## What pressure gives Ga2InP3 (R3) the wanted lattice parameter a

I search for the pressure that gives Ga2InP3 (R3) a lattice parameter a of 6.77 Å (tolerance 0.01 Å), calculating with PET-OMAD-S in UPET 0.3.1. Runs are possible at 0, 1.5, 3 and 4.5 GPa only, so I have to work with those points.

Starting point: 0 GPa, giving 6.82 Å.

The last result is too high, and pressure usually shortens the lattice parameters. I therefore chose 1.5 GPa as the next setting. Result: 6.77 Å. That is inside the tolerance, and I need no further runs.